The task is to find, among 14 crystals that contain germanium, a crystal with a density of 6.7 g/cm³, within 0.2 g/cm³. Candidates are calculated one after another with PET-OMAD-S in UPET 0.3.1.

The table below lists the candidates together with their mean atomic mass, which is already known.

| candidate | mean atomic mass (u) |
|---|---|
| GeO2 (C2/c) | 35 |
| LiBe2GePb (P4/nmm) | 61 |
| Fe2GeSeS2 (Pc) | 55 |
| Si2GeN4 (P2_1/m) | 26 |
| ZrHfTi2Si4Ge4 (C222) | 64 |
| ZrW3Si7Ge (I4mm) | 76 |
| Si3Ge5 (P3m1) | 56 |
| SiGeP8C4 (P-43m) | 28 |
| TaAlGe2O6 (Fm-3m) | 45 |
| SiGe3 (Cm) | 61 |
| SiGe3C2 (P6_3/mmc) | 45 |
| ZrSi7Ge4C4 (P3m1) | 39 |
| GeO2 (I-42d) | 35 |
| Cu3AuGe4 (P2/m) | 85 |

Among crystals that contain germanium, a higher mean atomic mass has mostly been found together with a higher density in earlier results. The search makes use of this.

The first candidate is SiGeP8C4, and its density comes out as 0.8 g/cm³.

The value is below the target, which points to a higher mean atomic mass. Accordingly, Cu3AuGe4 (mean atomic mass 85 u) is calculated and gives 8.8 g/cm³.

Too high. We move to a lower mean atomic mass and take ZrHfTi2Si4Ge4, whose mean atomic mass is 64 u. The result is 6.7 g/cm³.

This crystal is therefore the one that was sought, and the search ends here.